**Steering the volume per atom of La2Cu2SnPb (P-6m2) with the biaxial strain in the (0001) plane**

Which biaxial strain in the (0001) plane puts the volume per atom of La2Cu2SnPb (P-6m2) at 24.254 Å³, allowing 0.030 Å³ either way? Runs with PBEsol in VASP 6.6.1 provide the answer. The calculations could be run only at -1.6, -0.8, 0, +0.8 and +1.6 %.

At +1.6 %, the first calculation yields 24.709 Å³. The result is too high. Basic physics says that stretching a crystal usually gives it more volume. This makes +0.8 % the sensible next setting. It returns 24.575 Å³. The last two runs define a straight line. It hits the target at roughly −1.12 %. At −0.8 %, the nearest setting, the value is 24.271 Å³. This result is close enough to the target of 24.254 Å³. The search is over after three runs.

All of the calculations described so far appear below. They are listed in the order they were run.

| strain (%) | volume per atom (Å³) |
|---|---|
| 1.6 | 24.709 |
| 0.8 | 24.575 |
| −0.8 | 24.271 |